Adjusting the pressure to reach a set density in HfTiS4 (P-4m2)

The aim was to find the pressure for which HfTiS4 (P-4m2) has a density of 5.42 g/cm³, to a tolerance of 0.04 g/cm³. Calculations were carried out with PBE in the unnamed code. Runs are available at 0, 4, 8, 12 and 16 GPa and at no other settings.

An initial calculation at 16 GPa returned 5.75 g/cm³. The current result was too high, and given that pressure raises the density, the appropriate next setting was 12 GPa. This run returned 5.59 g/cm³. A linear estimate based on the last two runs places the target near 7.8 GPa. We therefore calculated at 8 GPa, the closest available setting, and obtained 5.43 g/cm³. With this value inside the tolerance, the search was concluded.

The table below lists all runs described above in the order in which they were carried out.

```json
[
  {"pressure (GPa)": 16, "density (g/cm³)": 5.75},
  {"pressure (GPa)": 12, "density (g/cm³)": 5.59},
  {"pressure (GPa)": 8, "density (g/cm³)": 5.43}
]
```